Which of 9 crystals with the zinc-blende structure has a bulk modulus of 27.2 GPa, within 6.0 GPa? The bulk modulus is calculated with PET-OMat-S in UPET for one candidate at a time.

The volume per atom of each candidate is known from earlier calculations and is listed below.

```
candidate  volume per atom (Å³)
PtSi                      19.94
AlP                       20.89
AlSb                      30.23
ZnTe                      29.54
AlAs                      23.56
MgTe                      34.54
TiC                       13.28
SiC                       10.48
AlN                       10.66
```

For crystals with the zinc-blende structure, earlier results indicate that the bulk modulus is mostly lower where the volume per atom is larger. The search uses this as a guide.

The search starts with PtSi, which gives 126.4 GPa. Since the result is too high, the next candidate has a larger volume per atom. This is MgTe, at 34.54 Å³, and it gives 30.1 GPa. Since this is within the tolerance of the target value, this crystal is the one that was looked for, found after two runs.